For Zr (hcp), the pressure giving a density of 6.78 g/cm³ (within 0.06 g/cm³) is determined by a series of PBE runs in the unnamed code. Calculations are available for -2, -1, 0, 0.9, 2.1, 4.5, 9, 22.5 and 30 GPa only.

The first calculation, at 0 GPa, results in 6.48 g/cm³. It is known that pressure raises the density. As the current value is too low, 4.5 GPa is run next and gives 6.77 g/cm³. The target is thus met within the tolerance after two runs.